# Matching a wanted band gap within a set of crystals that contain boron

The question is which of 13 crystals that contain boron has a band gap of 2.9 eV, within 0.1 eV. We calculate the band gap one candidate at a time, with PBE in VASP 6.6.1. Earlier calculations give the mean nearest-neighbour distance of each candidate, as listed below.

```
candidate  structure  mean nearest-neighbour distance (Å)
BaMgB8        Pmn2_1                                1.906
Al3GeB5         Amm2                                1.976
BSbO3         P2_1/m                                1.505
LaIn2BO6         R32                                1.848
Al3B5N8           C2                                1.539
AlAgB4C4        P2/m                                1.686
LaRh2B2C      I4/mmm                                1.954
Al3InBP5          Cm                                2.245
Al2In3BN6       P3m1                                1.902
ScIn2BN4          Pm                                1.863
Al3In4BN8         Cm                                1.892
TaAlB4          Pmmm                                1.961
CoBC           P-6m2                                1.850
```

Earlier results for crystals that contain boron show that those with a larger mean nearest-neighbour distance mostly have a smaller band gap, and this guides the choice.

First we calculate LaIn2BO6 and obtain 0.6 eV. Too low. The next candidate, Al3B5N8, has a smaller mean nearest-neighbour distance of 1.539 Å and gives 2.9 eV. So this is the crystal in question, and no further candidates need to be checked.